My target is a mean nearest-neighbour distance of 2.113 Å for TiNbCrN3 (P3m1), with a tolerance of 0.004 Å. I vary the biaxial strain in the (10-10) plane and calculate each setting with SevenNet-0 in SevenNet. My runs are restricted to 0, +0.75, +1.5 and +2.25 %.

At 0 % I get 2.123 Å. Since the first value, taken at one end of the available settings, was too high, the remaining candidates all lie on a single side. Next comes +0.75 %, and it gives 2.104 Å. The results for 0 % and +0.75 %, two neighbouring settings, bracket the target of 2.113 Å, but both are outside the tolerance, so the search ends without a match. My closest result is 2.104 Å, for +0.75 %. A straight line between the two results meets the target at about +0.39 %.